This search looks for the biaxial strain in the (111) plane at which the volume per atom of AgCl (rock salt) comes to 21.67 Å³, within 0.01 Å³, using GFN1-xTB in tblite. Our setup supports runs at -3, -2, -1 and 0 % only.

The search begins at 0 %, with a result of 21.72 Å³. The current result is too high, and stretching a crystal usually gives it more volume. The next run therefore uses -2 % and yields 21.61 Å³. From a linear estimate on the last two points, the target lies at about -0.9 %. The run at the nearest setting, -1 %, gives 21.67 Å³. The target of 21.67 Å³ is met within the tolerance, so no further run is needed.